Here is the question. Which of these 10 crystals that contain zinc has a Young's modulus of 172 GPa, within 4 GPa? We calculate the Young's modulus one candidate at a time, with SevenNet-l3i5 in SevenNet.

The table below lists the formation energy for each candidate. These values come from earlier calculations.

```
candidate          formation energy (eV/atom)
SrZn2Ga2 (P4/nmm)                       -0.36
MgZn3F8 (Immm)                          -2.66
ZnIn2GeO6 (R-3)                         -1.48
Zn2PCl (P-6m2)                          -0.23
Zn4Te3Se (P3m1)                         -0.52
MgZn4S5 (R3m)                           -0.93
ZnAl4SnO8 (C2/m)                        -2.20
Mg3Zn3W2N8 (Pm)                         -0.60
Zn4Cu2AuPt (Pmmm)                       -0.25
ZnSn3O4 (Pm-3m)                         -0.83
```

Among crystals that contain zinc, earlier results link the two properties. A higher formation energy mostly comes with a lower Young's modulus. That guides the next choice.

Take ZnIn2GeO6 first. It gives 152 GPa. We fell short. So we pick ZnAl4SnO8, which has a lower formation energy of -2.20 eV/atom. The result is 172 GPa. This meets 172 GPa within the tolerance. So the search has found its crystal.